**Finding the pressure that gives CoTe2 (Pnnm) the density we want**

We now use the unnamed code and PBEsol to find out at what pressure the density of CoTe2 (Pnnm) comes to 8.86 g/cm³, allowing a tolerance of 0.03 g/cm³. You cannot pick any setting you like, though. A run can be carried out at 0, 0.3, 0.7, 1.5, 3, 5, 7.5 and 10 GPa only.

Our first calculation is at 0 GPa. The result is 8.30 g/cm³. At the moment the value is too low. It helps to recall that pressure raises the density. Following this, we choose 0.7 GPa, and the result is 8.35 g/cm³. If we draw a straight line through the last two results, it meets the target at roughly 7.84 GPa. We therefore run at 7.5 GPa, the closest available setting, and get 8.84 g/cm³. This is within the tolerance, so the search ends here.